At what strain along [001] under uniaxial stress does the uniaxial stress of W3MoSe8 (Imm2) come to 4.38 GPa, to within 0.50 GPa? I looked for it with rVV10, run in the unnamed plane-wave code. I can only run it at -3, -1.5, +1.5 and +3 %.

The first run, at -3 %, gives -5.26 GPa.

The current value is too low. The relevant fact here is that more stretching needs more tensile stress. Following it, the next setting is -1.5 %. That run gives -2.53 GPa.

Drawing a straight line through the last two points puts the target near +2.3 %. The nearest setting I can use is +3 %. It gives 4.43 GPa.

That result meets the target within the tolerance. No further runs are needed.